We search 11 films that contain calcium for a surface energy of 1.29 J/m², within 0.03 J/m², running MACE-MPA-0 in MACE for one candidate at a time.

Earlier calculations give the following values of mean nearest-neighbour distance for the candidates:

```
candidate        crystal structure    film  mean nearest-neighbour distance (Å)
CaLi2GeO4(100)               I-42m  10.3 Å                                1.901
CaNi2Si2(100)               I4/mmm   7.9 Å                                2.417
Ca2SnO4(010)                  Pbam   9.7 Å                                2.153
CaAlSi(11-20)                P-6m2  16.8 Å                                2.686
SrCaSn(010)                   Pnma   7.7 Å                                3.188
SrCa2BiP(110)               P4/mmm  12.3 Å                                2.910
CaAlInO4(11-20)                R3m   6.8 Å                                1.973
Ca4Sb2Se(11-20)              P-6m2   7.4 Å                                2.948
CaSi2(11-20)                  R-3m   5.8 Å                                2.566
SrCaTi2O6(100)               I-42m   8.1 Å                                2.006
CaSi(001)                     Cmcm   3.9 Å                                2.636
```

Earlier results for films that contain calcium show that those with a larger mean nearest-neighbour distance mostly have a lower surface energy. We use this to guide the choice.

The calculation for SrCaSn(010), our first candidate, gives a surface energy of 0.62 J/m². The result is below the target, which points to a crystal with a smaller mean nearest-neighbour distance. For Ca2SnO4(010), with a mean nearest-neighbour distance of 2.153 Å, the value obtained is 1.29 J/m². The result is close enough to 1.29 J/m², so we have found the crystal we were after.